This search looks through 12 crystals of space group Cm for a minimum direct gap of 0.55 eV, within 0.05 eV. I ran SCAN calculations in VASP 6.6.1 for one candidate after another. The crystal structures were relaxed beforehand with PBEsol.

For every candidate, the mean atomic mass was known beforehand. It is listed below.

```json
[
  {"candidate": "Al3InSn2O8", "mean atomic mass (u)": 40},
  {"candidate": "AlGaS3", "mean atomic mass (u)": 39},
  {"candidate": "InAlN2", "mean atomic mass (u)": 42},
  {"candidate": "ScAlInN3", "mean atomic mass (u)": 38},
  {"candidate": "Ta3NbO10", "mean atomic mass (u)": 57},
  {"candidate": "AlGaO3", "mean atomic mass (u)": 29},
  {"candidate": "Al3InCd2O8", "mean atomic mass (u)": 39},
  {"candidate": "Al2GaIn2P5", "mean atomic mass (u)": 51},
  {"candidate": "AlGaSe3", "mean atomic mass (u)": 67},
  {"candidate": "AlBiO3", "mean atomic mass (u)": 57},
  {"candidate": "TaVO5", "mean atomic mass (u)": 45},
  {"candidate": "Cd4HgTe5", "mean atomic mass (u)": 129}
]
```

For crystals of space group Cm, earlier results show that a higher mean atomic mass mostly goes with a smaller minimum direct gap, and I choose the next candidate on that basis. I started with Al3InSn2O8 and obtained 2.15 eV. The result is above the target. Next came AlGaSe3, with a higher mean atomic mass of 67 u, which gave 1.29 eV. To bring the value down, I picked Cd4HgTe5, with a higher mean atomic mass (129 u), and got 0.57 eV. That matches the target of 0.55 eV within the tolerance, so this is the crystal I was after.